**Picking a candidate from crystals that contain niobium by formation energy**

Which of these 13 crystals that contain niobium has a formation energy of -3.2439 eV/atom, to within 0.1000 eV/atom? We find out by calculating candidates one after another with MACE-MPA-0 in MACE.

From earlier calculations, the candidates have the following values of mean nearest-neighbour distance:

```
candidate            mean nearest-neighbour distance (Å)
NbZn2 (cubic Laves)                               2.6702
Na2TaNbO6 (Pmm2)                                  2.0618
Nb4Al3C6 (P6_3/mmc)                               2.1075
NbAlTe2 (P-3m1)                                   2.8992
TaNbAg2O6 (C2/c)                                  2.0722
Y2ScNbO7 (Cm)                                     1.9924
Hf2TiNbO8 (P-1)                                   2.0266
TaNb3P4 (Imm2)                                    2.5122
TaNbMo2 (P2/m)                                    2.7594
SrNb2PbO6 (P4/mmm)                                2.2098
TaNb2P3 (Cmmm)                                    2.4408
TiNbSn2O6 (P4/mmm)                                2.1496
Ba2Sc4ZrNbO12 (Pm)                                2.1562
```

The choice is guided by earlier results for crystals that contain niobium, where a larger mean nearest-neighbour distance usually came with a higher formation energy. Our first run is on TaNb3P4, which gives -0.9651 eV/atom. Above target, so on to Hf2TiNbO8, where the mean nearest-neighbour distance is smaller (2.0266 Å). It gives -3.2887 eV/atom. So this is the one, and the search ends here.